Search over strain along [001] under uniaxial stress for SrSe (rock salt), target transverse strain -0.12 % within 0.03 %, using PBE+D3(BJ) in CP2K 2026.2. Choice of setting is restricted to -2.4, -1.2, +1.2 and +2.4 %.

First run at +2.4 %: -0.26 %. So far the value is too low. It is known that a crystal that is stretched in one direction usually shrinks across it, so the next run uses +1.2 % and gives -0.13 %. That meets the target of -0.12 % within tolerance after two runs. Search complete.